We look for a crystal with a density of 4.3 g/cm³, within 0.2 g/cm³, among 16 crystals that contain sulfur. Candidates are calculated one at a time with PET-MAD-S 1.6, using UPET 0.3.1.

The table below lists the mean atomic mass of each candidate, which is already known.

| candidate | structure | mean atomic mass (u) |
|---|---|---|
| Ag2SnSeS2 | Cmc2_1 | 79.59 |
| CsRbSCl6 | F-43m | 51.46 |
| CuS | P6_3mc | 47.80 |
| NaNbS2 | P6_3/mmc | 45.00 |
| Mg4Te2SeS | Cm | 57.93 |
| CdHgS2 | P3m1 | 94.28 |
| Mg2SnPb2S5 | R3m | 74.20 |
| Li4GeCS6 | Cm | 25.40 |
| Ca4NbPS8 | C2/m | 38.62 |
| Cs2TiAg2S4 | P4_2/mcm | 73.07 |
| Cd2TeS | P4/mmm | 96.12 |
| CaMgS2 | R-3m | 32.13 |
| PtS | P4_2/mmc | 113.57 |
| ZrP2S6 | Fdd2 | 38.39 |
| BaSrZr2S6 | P-6m2 | 59.98 |
| Sn4SeS3 | Pm-3m | 81.25 |

Among crystals that contain sulfur, a higher mean atomic mass has mostly gone together with a higher density in earlier results, and the search uses this to choose the next candidate.

The search begins with CuS. Its density is 4.6 g/cm³.

The result is above the target. We therefore move to a crystal with a lower mean atomic mass, namely NaNbS2 (45.00 u), which gives 4.2 g/cm³.

This crystal meets the requirement, and the search ends here.